The question addressed here is what pressure gives W2MoO9 (Cmmm) a lattice parameter a of 7.39 Å, allowing a deviation of 0.01 Å. It is answered by calculations with RPBE in SIESTA. Results can be obtained at 0, 2.5, 5, 7.5 and 10 GPa, but not at intermediate or further settings.

The first run, at 0 GPa, gives 7.47 Å. So far the value is too high. It is known that pressure usually shortens the lattice parameters. The search therefore continues with 2.5 GPa, and the result is 7.43 Å. A straight line through the last two runs reaches the target at about 5.0 GPa. The nearest available setting, 5 GPa, gives 7.40 Å. This value meets the target within the tolerance, and the search is therefore complete.